### A screen of palladium-doped crystals by substitution energy

This part of the data set asks which of 8 palladium-doped crystals has a substitution energy of 4.2 eV, within 0.2 eV. The substitution energy is calculated for one candidate at a time with r2SCAN in the unnamed code.

Listed below is the distance to the site's neighbours for each candidate, known from calculations carried out earlier.

| candidate | crystal structure | defect | mean distance to neighbours (Å) |
|---|---|---|---|
| Ni3Si | Cu3Au type | Pd-doped, cell of 32 atoms | 2.518 |
| AlInIr6 | P4/mmm | Pd-doped, cell of 32 atoms | 2.804 |
| NbN | NiAs type | Pd-doped, cell of 36 atoms | 2.373 |
| Y2O3 | Ia-3 | Pd-doped, cell of 40 atoms | 2.197 |
| BaPtSi3 | I4mm | Pd-doped, cell of 25 atoms | 2.523 |
| Pt3Rh | P4/mmm | Pd-doped, +2.4% biaxial strain in the (001) plane, cell of 32 atoms | 2.773 |
| Nb | bcc | Pd-doped, cell of 32 atoms | 2.859 |
| AlRu | CsCl type | Pd-doped, cell of 32 atoms | 2.630 |

Within palladium-doped crystals, previous results show an opposite trend between the two properties: as the distance to the site's neighbours increases, the substitution energy mostly decreases. The next candidate is chosen with this in mind.

First, Pd-doped Ni3Si is calculated. Its substitution energy is 0.5 eV.

Too low, so the next choice is Pd-doped Y2O3, whose distance to the site's neighbours is smaller (2.197 Å). The result is 9.5 eV.

Drawing a straight line through the last two points gives a distance to the site's neighbours of roughly 2.386 Å for the target, and the nearest remaining candidate, Pd-doped NbN (2.373 Å), yields 4.1 eV.

This is the crystal that was looked for, found after three runs.